The aim is to find, among 8 crystals that contain silicon, one whose minimum direct gap is 1.0 eV to within 0.2 eV. Each candidate is calculated in turn with RPBE, using SIESTA.

Earlier calculations give the mean nearest-neighbour distance of each candidate, listed below.

| candidate | mean nearest-neighbour distance (Å) |
|---|---|
| SiO2 (P6_222) | 1.64 |
| Y2HfSiO7 (Cm) | 1.88 |
| HfSiO4 (F-43m) | 1.70 |
| Si3Sn (Imm2) | 2.45 |
| Mg2TiSiO6 (R3) | 1.89 |
| HgSiCS (P3m1) | 2.11 |
| Si2SnO6 (C2) | 1.69 |
| SiSn3C4 (P-43m) | 2.06 |

Among crystals that contain silicon, a larger mean nearest-neighbour distance has mostly gone with a smaller minimum direct gap in earlier results. We use that to guide the choice. We start with Mg2TiSiO6, which gives a minimum direct gap of 3.4 eV. Being too high, this points towards a larger mean nearest-neighbour distance. The candidate HgSiCS, with a mean nearest-neighbour distance of 2.11 Å, gives 0.2 eV. A linear estimate based on the last two results gives a mean nearest-neighbour distance of roughly 2.05 Å. Among those left, SiSn3C4 is closest at 2.06 Å. Its result is 1.7 eV. We are closing this search with no hit. Judging by the results so far and the rule we searched by, the mean nearest-neighbour distance of the wanted crystal should lie between 2.06 Å and 2.11 Å. None of the untried candidates has a mean nearest-neighbour distance in that interval. The closest was SiSn3C4, with 1.7 eV.